### Which of the crystals of space group F-43m has the wanted band gap?

Which of 8 crystals of space group F-43m has a band gap of 4.5 eV, within 0.2 eV? We calculate the band gap with WC in Quantum ESPRESSO, one candidate at a time. Before these calculations, the structures had been relaxed with another method, r2SCAN.

Here are the candidates with their mean atomic mass, which is known in advance.

```
candidate   mean atomic mass (u)
TiGeO4                     30.75
Fe2CoSn                    72.33
V4GaS8                     40.77
TiMnAlPt                   81.22
Sc2InPd                    77.79
BaSrHfSnO6                 61.81
Fe2IrSn                   105.66
SiGeO4                     27.45
```

The choice of candidate is guided by earlier results for crystals of space group F-43m, in which a higher mean atomic mass mostly came with a smaller band gap.

1. The search starts with V4GaS8, which gives 0.0 eV.
2. The value falls short of the target, so we go to a lower mean atomic mass. For SiGeO4 (mean atomic mass 27.45 u), the result is 4.3 eV.

This result meets the tolerance, so this crystal is the one we wanted.